We look for the biaxial strain in the (001) plane at which FeNi2Pt (Pmmm) has a volume per atom of 11.358 Å³, within 0.030 Å³. The runs use LDA in VASP. The available settings are -2.4, -1.2, 0, +1.2 and +2.4 %. No other settings can be run.

The first run, at -1.2 %, gives 11.464 Å³.

Because stretching a crystal usually gives it more volume, a result that is too high calls for a move toward -2.4 %. That run gives 11.343 Å³.

The result meets the tolerance. We stop here.

Exactly 11.358 Å³ would need about -2.25 %, by interpolation between runs.